The aim here is to find, among 13 sheets that contain nickel, one with an electron affinity of 5.652 eV to within 0.050 eV. Each candidate is calculated in turn using rev-vdW-DF2 in VASP 6.6.1. The table below summarizes what earlier calculations give for the mean nearest-neighbour distance of each candidate.

| candidate | form | mean nearest-neighbour distance (Å) |
|---|---|---|
| NiPbI4 | 2 layers | 2.861 |
| NiO2 | 3 layers | 1.876 |
| TiNiCl6 | 2 layers | 2.354 |
| MnNiP2S6 | single layer | 2.142 |
| MnNi2Cl6 | 2 layers | 2.404 |
| V2NiO6 | single layer | 1.731 |
| NiI2 | single layer | 2.721 |
| NiCl2O8 | 2 layers | 1.512 |
| Ni2BrCl3 | single layer | 2.408 |
| CoNiBr4 | single layer | 2.536 |
| NiCl2 | 2 layers | 2.384 |
| CdNi2Br6 | 2 layers | 2.567 |
| NiPO3 | single layer | 1.678 |

For sheets that contain nickel, a larger mean nearest-neighbour distance has mostly gone along with a smaller electron affinity in earlier results. That trend guides which candidate to try.

First up is TiNiCl6, which gives 5.832 eV. Since the result is above the target, the next candidate should have a larger mean nearest-neighbour distance. We pick Ni2BrCl3 (2.408 Å), which gives 5.646 eV. It therefore matches the target of 5.652 eV, and the search is complete.